# Density of YTlAu2 (Heusler) as a function of pressure, and where it meets the target

Using r2SCAN in VASP 6.6.1, I looked for the pressure that brings the density of YTlAu2 (Heusler) to 13.28 g/cm³, to within 0.01 g/cm³. Keep in mind that we can run it at 0, 0.5, 1 and 1.5 GPa, and at no other setting.

I started at 0 GPa, which gave 13.06 g/cm³. The value so far is too low. Since pressure raises the density, the next setting belongs on the side that corrects this, so I tried 1 GPa, which gives 13.21 g/cm³. Going by a straight line through the last two points, the target should be reached near 1.47 GPa. The nearest available setting, 1.5 GPa, gave 13.28 g/cm³. That meets the target within the tolerance, so there was no need to go further. In all, the search used three runs.